The aim was to find the share of Pb replaced by Hf at which the volume per atom of PbO2 (rutile) reached 12.60 Å³, within 0.06 Å³. This was determined by calculations with PBEsol0 in the unnamed code. No settings other than 0, 25, 50, 75 and 100 % could be used for the runs.

The first run, at 0 %, gave 13.47 Å³. Because the opening run sat at an extreme of the range and its result exceeded the target, the search continued from the one side left open. Setting 25 % was tried next and yielded 13.18 Å³. Drawing a straight line through the two most recent results gave an estimate of about 75 %. At 75 %, the nearest setting available, the value was 12.62 Å³. The value was within the tolerance, so the search concluded after three runs.